The task is to find, among 14 crystals that contain magnesium, one whose minimum direct gap is 1.57 eV within 0.09 eV. Calculations use PBE in GPAW, one crystal at a time. Before these calculations, each structure was relaxed with PBEsol. The candidates and their known mean atomic masses:

```
candidate    structure  mean atomic mass (u)
Mg3HgTe3S         Pmm2                  86.0
Mg3In2GeO8          Cm                  35.9
Mg2ZrHfO6       P4/mmm                  41.4
Mg2GeSnO6           R3                  33.6
Mg2AlTlI8         Cmmm                 107.9
MgZnGe2O6           Cm                  33.1
MgZnPbS3          P3m1                  65.5
MgSb2O6       P4_2/mnm                  40.4
MgZnO2        I4_1/amd                  30.4
MgO          rock salt                  20.2
Mg6TeSe2S3          Cm                  44.0
MgZnTe2             Cm                  86.2
MgTaNbO6        P4_2nm                  43.8
Mg3Zn2CdSe6       P3m1                  65.8
```

Guide for crystals that contain magnesium, from earlier results: a higher mean atomic mass mostly comes with a smaller minimum direct gap. The search starts with Mg3HgTe3S, which gives 1.21 eV. To bring the value up, Mg3Zn2CdSe6 follows, whose mean atomic mass of 65.8 u is lower. Result: 1.34 eV. A straight line through the last two results puts the target at a mean atomic mass of about 30.1 u. Of those left, MgZnO2 comes nearest (30.4 u) and gives 3.20 eV. On a straight line through the last two points, the target lies near a mean atomic mass of 61.4 u. MgZnPbS3 (65.5 u) is nearest and yields 1.63 eV. This is the crystal that was sought, and the search ends.